**What strain along [001] under uniaxial stress gives CdSnSe2 (P4/mmm) the wanted transverse strain**

Target for CdSnSe2 (P4/mmm): a transverse strain of −0.23 %, within 0.05 %. I vary the strain along [001] under uniaxial stress and calculate each setting with PET-OMAD-S in UPET 0.3.1. My calculations are restricted to -2.4, -1.2, +1.2 and +2.4 %, so the answer has to come from those runs.

The first setting I try is +2.4 %. Result: −0.42 %. The value so far is too low. Since a crystal that is stretched in one direction usually shrinks across it, I moved to −1.2 %, which gives 0.25 %.

Drawing a straight line through the last two results, I expect the target near +1.4 %. I run the closest setting, +1.2 %, and get −0.22 %. That is within the tolerance, so I stop here after three runs.